### Setting the band gap of GaInAsP (Pmm2) by varying the strain along [001] under uniaxial stress

We seek the strain along [001] under uniaxial stress at which GaInAsP (Pmm2) has a band gap of 2.477 eV. A deviation of 0.005 eV is accepted. The band gap is calculated with MN15, using VASP 6.6.1. A prior relaxation with r2SCAN provided the crystal structures. Runs are possible at -3.6, -2.4, -1.2 and 0 %, and at no other setting.

The first run, at 0 %, gives 2.371 eV. The value from the first run is too low. That run used the outermost setting, so nothing lies further in that direction. We therefore turn to −2.4 %, and obtain 2.458 eV. The last step went the right way, but not far enough. The next run is at −3.6 %, further on. It gives 2.478 eV. This is within the tolerance. No further run is needed. An interpolation between the runs places the exact value of 2.477 eV at about −3.54 %.